Worked exercise: screening crystals that contain phosphorus for a given band gap

Using rSCAN in VASP, we calculated the band gap of one candidate at a time, looking among 8 crystals that contain phosphorus for a value of 0.407 eV within 0.060 eV. The structures used here had first been relaxed with a different method, r2SCAN. The table below listed the candidates with their mean atomic mass, which was known before the search began.

```
candidate,structure,mean atomic mass (u)
Ga6SbAsP4,C222,61.6
Au6AsPO8,P23,88.5
Ga2SbAs2P,Imm2,73.7
LaLuBiP,R3m,138.5
Ga3SbAsP,Imm2,72.8
Al8P3N5,P3m1,23.7
Ba3AsPS8,P3m1,59.6
Al6SbAsP4,C222,40.2
```

Among crystals that contain phosphorus, earlier results showed that the band gap was mostly smaller where the mean atomic mass was higher. The search followed this trend. A first run was made for Au6AsPO8, giving 0.000 eV. The last value fell short of the target, so Ga3SbAsP, with its lower mean atomic mass of 72.8 u, was calculated next, giving 0.630 eV. Treating the last two results as lying on a straight line suggested a mean atomic mass of about 78.4 u, so Ga2SbAs2P, with 73.7 u, was calculated next, yielding 0.000 eV. After three runs, the search was stopped. The results gathered and the guiding rule placed the mean atomic mass of the wanted crystal between 72.8 u and 73.7 u, but no remaining candidate had a value there. Of the crystals computed, Ga3SbAsP came closest, with 0.630 eV.